## Search for the pressure that sets the basal-plane product of resistivity and mean free path of TiAl (P4/mmm)

For TiAl (P4/mmm), the pressure is sought at which the basal-plane product of resistivity and mean free path equals 7.8 ×10⁻¹⁶ Ω m² to within 0.1 ×10⁻¹⁶ Ω m². Each run uses vdW-DF-cx in VASP. The available settings are limited to 0, 5, 10, 15 and 20 GPa.

The search begins at 0 GPa, with a result of 8.1 ×10⁻¹⁶ Ω m².

Settings on only one side remain after the first run, at an extreme setting, returned a value that is too high. Running 5 GPa next gives 7.7 ×10⁻¹⁶ Ω m².

The target value 7.8 ×10⁻¹⁶ Ω m² is reached within the tolerance, which ends the search.